### A target effective hole mass among crystals that contain silver

Here's a search through 10 crystals that contain silver for an effective hole mass of 0.34 mₑ (tolerance 0.04 mₑ). Each effective hole mass is a PBEsol calculation in VASP 6.6.1, done one candidate at a time. Here is the band gap for each candidate, taken from earlier calculations:

```json
[
  {"candidate": "GaAgSnS4", "structure": "I-4", "band gap (eV)": 1.377},
  {"candidate": "LiAgS", "structure": "Pnma", "band gap (eV)": 1.650},
  {"candidate": "CaAgAuSiS4", "structure": "C2", "band gap (eV)": 0.520},
  {"candidate": "TaNbAg2O6", "structure": "C2", "band gap (eV)": 1.467},
  {"candidate": "AlGa3Ag4Se8", "structure": "C2", "band gap (eV)": 0.420},
  {"candidate": "Ag3IBr2", "structure": "I4/mmm", "band gap (eV)": 0.412},
  {"candidate": "MgAg2SiTe4", "structure": "I-4", "band gap (eV)": 0.824},
  {"candidate": "Cu5Ag3O4", "structure": "Cm", "band gap (eV)": 0.314},
  {"candidate": "Mg2AlAgS4", "structure": "Ama2", "band gap (eV)": 1.362},
  {"candidate": "Rb2Ti2Ag2PN3", "structure": "Fmm2", "band gap (eV)": 0.445}
]
```

For crystals that contain silver, earlier results suggest that those with a larger band gap mostly have a larger effective hole mass too. That helps narrow down which candidate to try. I started with Mg2AlAgS4, which gives 0.66 mₑ. Since the result is above the target, I picked a crystal with a smaller band gap, CaAgAuSiS4 with 0.520 eV, and got 0.37 mₑ. It's within the tolerance, so this is the one. Total: two runs.